# How to pick, from crystals that contain barium, a crystal with a chosen formation energy

We want to find, among 12 crystals that contain barium, a crystal with a formation energy of -1.6480 eV/atom, allowing 0.1000 eV/atom either way. The formation energy is calculated for one candidate after another with PBE in GPAW.

Earlier calculations give the volume per atom for every candidate, as shown in the following table.

```
candidate,structure,volume per atom (Å³)
Ba3Ti2SnO9,Cmmm,13.6
BaPbSeS,R3m,31.9
Ba2NaLiP2,P-62m,27.5
BaSb2,Cmmm,37.1
BaAl4,I4/mmm,23.8
BaAg2O2,P-3m1,18.0
Ba2HfTiO6,Fm-3m,14.0
Ba3SrBiSb,Imm2,44.0
BaSrHfTiO6,I-4,13.6
BaNbCrPbO6,F-43m,13.0
Ba3CaNb2O9,P-3m1,15.1
BaSnSO2,P4/mmm,18.5
```

Earlier results tell us something helpful about crystals that contain barium: those with a larger volume per atom mostly have a higher formation energy. We let this guide the search. To begin, we take BaAl4, which gives -0.2474 eV/atom. We are above the target, so we go to BaNbCrPbO6, whose volume per atom of 13.0 Å³ is smaller. This gives -2.2873 eV/atom. If the volume per atom and the result were linked by a straight line, the target would sit at about 16.4 Å³. We choose Ba3CaNb2O9, whose volume per atom of 15.1 Å³ is closest, and get -2.9549 eV/atom. This is a reminder that a rule of thumb can fail: Ba3CaNb2O9 took us further from the target. The volume per atom is not the only factor, so we keep searching. To bring the value up toward the target, we try BaSnSO2, with a larger volume per atom of 18.5 Å³. The result is -1.5896 eV/atom. This lies within the tolerance, so the search ends with this crystal.